This search concerns 11 crystals that contain lithium, of which one with a formation energy within 0.040 eV/atom of -0.325 eV/atom is to be found. Each candidate is evaluated separately in SevenNet with SevenNet-0. The following values of volume per atom were taken from earlier calculations on the candidates.

| candidate | volume per atom (Å³) |
|---|---|
| LiSiBO4 (I-4) | 9.741 |
| Li2AgF6 (P4_2/mnm) | 11.831 |
| SrLiLaSn3O9 (P3m1) | 13.743 |
| LiY3Ag2Pd2 (R-3m) | 23.212 |
| Na2Li2Ta3NbO12 (R3) | 11.755 |
| Li2Ag3F6 (C2/m) | 12.971 |
| Li4H3ClO3 (P2_1/m) | 11.375 |
| LiTa2AgO6 (Cmmm) | 12.131 |
| Li2Cu3F6 (C2/m) | 12.149 |
| Li8TiGeO8 (Amm2) | 10.141 |
| LiNbO3 (R-3c) | 11.155 |

In earlier results for crystals that contain lithium, the volume per atom and the formation energy mostly rise together: a larger volume per atom goes with a higher formation energy. This trend is used in selecting the next candidate.

Starting with LiNbO3, a value of -2.480 eV/atom was obtained.

As the last result is too low, LiY3Ag2Pd2, with a larger volume per atom (23.212 Å³), was calculated next and gave -0.308 eV/atom.

This crystal reproduces -0.325 eV/atom within the tolerance and is therefore the one that was looked for.